At which share of Ga replaced by Al does the lattice parameter b of ScGa3O6 (Cm) reach 3.05 Å, within 0.01 Å? Calculations with PBEsol in the unnamed code answer this. The available settings are 0, 33.3, 66.7 and 100 %, and no other values can be run.

We start at 33.3 %. The result is 3.01 Å.

Too low so far. To learn which way the value moves, we make a second run at 0 %, which gives 3.05 Å.

That result is close enough to 3.05 Å, and the search stops after two runs.